## Finding a crystal with a chosen density among crystals of space group I-4m2

Here we ask which of 10 crystals of space group I-4m2 comes within 0.20 g/cm³ of a density of 7.37 g/cm³. Calculations with r2SCAN in VASP 6.6.1 are run for one candidate after another. For every candidate, the mean atomic mass is known in advance and listed below.

| candidate | mean atomic mass (u) |
|---|---|
| CoNi2Ru3Si3 | 63 |
| SrScSi4 | 41 |
| Cd5Se2S3 | 82 |
| Hg5Se2S3 | 126 |
| GaIn2As2P | 80 |
| LiLaNb2O7 | 40 |
| ZnCd2Te3 | 112 |
| Mg4CdO5 | 29 |
| GaPbBiTe4 | 142 |
| Zn5Se2S3 | 58 |

We can use what earlier results tell us about crystals of space group I-4m2. In these, the ones with a higher mean atomic mass mostly also have a higher density, and this steers the search.

We begin with Zn5Se2S3, which gives 4.65 g/cm³.

The value lies below the target, so we turn to Hg5Se2S3, whose mean atomic mass of 126 u is higher. It comes out at 7.58 g/cm³.

Drawing a straight line through the last two results, we expect the target near a mean atomic mass of 121 u. The closest remaining candidate is ZnCd2Te3, at 112 u, which gives 5.65 g/cm³.

Here the search stops. If we follow the rule that guided it and take the results so far into account, the wanted crystal should have a mean atomic mass no lower than 112 u and no higher than 126 u. No untried candidate lies in that interval. Our closest result was for Hg5Se2S3, which gave 7.58 g/cm³.